We want to know at what biaxial strain in the (0001) plane the in-plane stress of GaSb (wurtzite) comes to 1.10 GPa, give or take 0.10 GPa. To find out, we run PBEsol in VASP 6.6.1. The available settings are -1, -0.5, +0.5 and +1 %. Nothing in between can be computed.

The first setting is -1 %, which gives -1.27 GPa. The result so far is too low. Since more stretching needs more tensile stress, the next run uses +0.5 %, which gives 0.59 GPa. A straight line through the last two runs reaches the target at about +0.91 %. The nearest setting available is +1 %, which gives 1.11 GPa. The result lies within the tolerance, which completes the search.